Calculations with PBEsol in VASP determine at which share of Pb replaced by Sn the lattice parameter b of CdPb3Te3Se (Pmmm) reaches 6.2716 Å within 0.0050 Å. Runs exist for 0, 16.7, 66.7, 83.3 and 100 % and for no other setting.

A first run at 0 % gives 6.2868 Å. The first run used an extreme setting and gave a value above the target, so only settings on one side remain. The next is 16.7 %, which gives 6.2731 Å. This meets the target within tolerance, which ends the search.